## Search among crystals with the half-Heusler structure for a wanted density of states near the Fermi level

This search went through 13 crystals with the half-Heusler structure to find one with a density of states near the Fermi level of 0.82 states/eV per atom, within 0.05 states/eV per atom, with the density of states near the Fermi level obtained for each candidate in turn from LDA calculations in SIESTA 5.4.2. All structures used here had first been relaxed with PBEsol. The table below gives the mean atomic mass of every candidate, which was known beforehand.

| candidate | mean atomic mass (u) |
|---|---|
| CoMoSi | 60.99 |
| CoPtSi | 94.03 |
| YZnPb | 120.50 |
| YCdPb | 136.17 |
| MnNiSb | 78.46 |
| HfCoSi | 88.50 |
| VPtSi | 91.37 |
| AlCoCu | 49.82 |
| YGaPb | 121.94 |
| AlCoPt | 93.67 |
| VNiP | 46.87 |
| AlCoNi | 48.20 |
| NiPtSi | 93.95 |

Among crystals with the half-Heusler structure, earlier results indicated that the density of states near the Fermi level was mostly lower where the mean atomic mass was higher. The search was guided by this.

We started with YZnPb, which gave 0.61 states/eV per atom. With the result too low, we chose CoPtSi, whose mean atomic mass of 94.03 u was lower. Its calculation gave 0.53 states/eV per atom. With CoPtSi, the result moved away from the target although the rule of thumb suggested otherwise, so the mean atomic mass was not the only factor at work. The search continued. Since the value was too low, the next candidate had a lower mean atomic mass. This was MnNiSb, with a mean atomic mass of 78.46 u, and it gave 0.25 states/eV per atom. Against expectation from the rule of thumb, the value for MnNiSb moved away from the target, so other factors besides mean atomic mass played a part. The search was continued. Because the last result was too low, VNiP, with a lower mean atomic mass of 46.87 u, was calculated next and gave 0.89 states/eV per atom. The last two results, joined by a straight line, suggested a mean atomic mass of about 50.33 u. The next run was therefore for AlCoCu, at 49.82 u, and gave 0.83 states/eV per atom. With this result close enough to 0.82 states/eV per atom, the search among the crystals was complete.